This section looks for the biaxial strain in the (11-20) plane at which the density of states near the Fermi level of TiCo6Ge6 (P6/mmm) comes to 0.821 states/eV per atom (to within 0.005 states/eV per atom). The calculations use PBEsol in GPAW 26.7.0. The choice of settings is limited to -2, -1, 0, +1 and +2 %, and no further values can be calculated.

A first calculation at -2 % yields 0.753 states/eV per atom.

With the first run already at an end of the range and its value too low, there was just one direction left to go. Moving that way to 0 % gave 0.792 states/eV per atom.

Moving in the same direction, since the last step did not go far enough, we try +2 % and obtain 0.860 states/eV per atom.

Drawing a straight line through the last two results, we expect the target at about +0.9 %. The nearest setting we can use is +1 %. It gives 0.822 states/eV per atom.

This is within the tolerance of the target, and the search is complete.